# The lattice parameter c of CdAs2 (I4_122) as a function of the share of As replaced by P

To determine the share of As replaced by P at which CdAs2 (I4_122) attains a lattice parameter c of 4.544 Å, within 0.010 Å, a series of PET-OMAD-S calculations was carried out in UPET. Calculations are available only at 0, 25, 50, 75 and 100 %, so the search is confined to these settings.

The first calculation, at 25 %, gives 4.598 Å.

The value is too high, but the direction of the required change is not yet known. A calculation at 50 % gives 4.542 Å.

This is close enough to the target of 4.544 Å, and the search ended after two runs.